### Looking through crystals of space group R-3m for a given band gap

We look for a band gap of 1.030 eV, to within 0.080 eV, among 11 crystals of space group R-3m, calculating the candidates one by one with r2SCAN+D4 in VASP 6.6.1.

Before starting, we gather the mean nearest-neighbour distances of the candidates from earlier calculations, as shown in the table below.

```
candidate  mean nearest-neighbour distance (Å)
Bi3Se4                                    2.90
LiHF2                                     1.35
LiInSe2                                   2.77
InAgO2                                    2.10
Sb2Se3                                    2.83
Bi                                        3.07
AgHF2                                     1.46
GaP                                       2.28
As                                        2.52
In2AsP                                    2.77
InAgSe2                                   2.79
```

Previous results for crystals of space group R-3m point to a simple trend, in which those with a larger mean nearest-neighbour distance mostly have a smaller band gap. The choice of candidates follows this trend.

For the first candidate, In2AsP, the calculation gives 0.000 eV. That is too low, so next comes a crystal with a smaller mean nearest-neighbour distance: As, whose mean nearest-neighbour distance is 2.52 Å. It gives 0.000 eV. The value is too low. GaP has a smaller mean nearest-neighbour distance, namely 2.28 Å, so it comes next, giving 1.009 eV. So this is the crystal in question, and no further candidates need to be checked.